Which of 13 crystals of four elements had a minimum direct gap of 2.7 eV, within 0.1 eV? To find out, we calculated the minimum direct gap of one candidate at a time, using B3LYP in VASP 6.6.1. As a first step, done beforehand, the crystal structures had been relaxed with LDA.

The table below lists the mean atomic mass of each candidate, which was already known before the search.

```
candidate	structure	mean atomic mass (u)
GaInAsP	R3m	72.6
Cs4WTeO6	P3	78.3
Zn2Cd2SeS3	Pmm2	66.3
Mg2CdHg2Te5	I-4m2	120.0
Ba2ZrTiO6	P4/mmm	51.0
Mg3Cd4HgSe8	Pm	84.7
BaTi2PbO6	Fm-3m	53.6
ScInCu2O4	C2/m	43.9
ZnCd3Te2Se2	Cmm2	102.0
Mg2CdHg2Se5	I-4m2	95.7
Mg2Cd2SeS3	Pmm2	56.1
Be2Cd2SeS3	Pmm2	52.2
GaInCu2O4	P2/m	47.0
```

Our choice was guided by earlier results for crystals of four elements. In those, a higher mean atomic mass had mostly come with a smaller minimum direct gap.

1. The search started with Mg2CdHg2Te5. The calculation gave 1.6 eV.
2. The last value was too low, so we looked for a lower mean atomic mass. With 84.7 u, Mg3Cd4HgSe8 fit, and it gave 2.3 eV.
3. We drew a straight line through the last two results. It reached the target at a mean atomic mass of about 64.5 u, so we took Zn2Cd2SeS3, the closest remaining candidate at 66.3 u. It gave 2.7 eV.

That was close enough, and we had found the crystal we were after.